For AlGaPN (R3m), the share of P replaced by As was sought at which the volume per atom equalled 17.095 Å³ to within 0.060 Å³. All runs used PBE in Quantum ESPRESSO 7.5. Only the settings 0, 25, 50, 75 and 100 % were available for runs.

The starting point was 0 %. The result was 15.923 Å³. Since the first run was already at the limit of the range and gave too low a value, the remaining settings all lay in one direction. 50 % was selected next. Result: 16.517 Å³. By linear estimate from the two latest runs, the target lay near 99 %. The next run used 100 % and gave 17.132 Å³. The result met the target of 17.095 Å³ within the tolerance, so no further runs were made.